The aim is to find, among 10 crystals of space group Cm, one with a band gap of 1.108 eV, to within 0.100 eV. Candidates are calculated one after another with GLLB-SC, using GPAW 26.7.0. The crystal structures were relaxed beforehand with r2SCAN, a different method from the one used for these values.

The mean atomic mass of each candidate is already known and is listed below.

| candidate | mean atomic mass (u) |
|---|---|
| Y2Al3BN6 | 29.5 |
| MgVAsO6 | 27.4 |
| B2SbAs | 54.6 |
| Zn5SeS4 | 53.4 |
| Si10GeSn | 39.3 |
| ZnCd5SeS5 | 72.2 |
| Pb2TeSe | 155.2 |
| GeSnTe2 | 111.6 |
| Mg3ZnS4 | 33.3 |
| Hf2Pt2SeS7 | 87.5 |

Earlier results for crystals of space group Cm show that those with a higher mean atomic mass mostly have a smaller band gap. This guides the choice of the next candidate.

The search begins with Y2Al3BN6, whose band gap is 3.878 eV. Since the value lies above the target, we take GeSnTe2, whose mean atomic mass is higher at 111.6 u. Its result is 0.786 eV. That is below the target, so the next candidate has a lower mean atomic mass: Hf2Pt2SeS7, at 87.5 u. It gives 1.076 eV. That matches the target 1.108 eV within the tolerance, and the search ends after three runs.